The task is to locate the share of W replaced by Mo for which the formation energy of HfWN2 (P-6) equals -1.424 eV/atom, with a tolerance of 0.002 eV/atom. All runs use PBEsol in SIESTA. Because the runs were restricted to 0, 33.3, 66.7 and 100 %, intermediate settings are not considered here.

The search begins at 100 %, where the result is -1.454 eV/atom. Because the opening run at the extreme end of the range already produced a value below the target, the search could move in one direction only. At 33.3 % the result was -1.433 eV/atom. A linear estimate based on the last two results gives about 5 %. At 0 %, the nearest available setting, the value is -1.424 eV/atom. Since the target of -1.424 eV/atom is met within the tolerance, the search stops here.